Calculations in CP2K 2026.2 with PBEsol give the minimum direct gap of one candidate at a time. The search covers 10 crystals that contain sulfur. The target is 3.851 eV, within 0.040 eV. The structures were relaxed beforehand with r2SCAN, a different method.

The table lists the known mean atomic mass of each candidate:

```
candidate,mean atomic mass (u)
KAuH2S2 (Pm),50.4
In4Te5S (Cm),112.9
Na4SeSO8 (F222),23.6
Cd3HgS4 (P3m1),83.3
CdCu2SiSeS3 (Cm),55.3
LiAuH2S2 (Pm),45.0
KPt2S3 (R-3m),87.6
Zn3Se2S (Cmc2_1),64.4
RbAuH2S2 (Pm),58.1
AlCuSeS (I2_12_12_1),50.4
```

Among crystals that contain sulfur, a higher mean atomic mass mostly goes with a smaller minimum direct gap. Earlier results show this. We use it to pick the next candidate.

For KAuH2S2, the first candidate, the calculation gives 1.296 eV.

This falls short. A lower mean atomic mass should help, so Na4SeSO8 is tried. Its mean atomic mass is 23.6 u, its result 3.841 eV.

That is close enough to 3.851 eV. The search ends after two runs.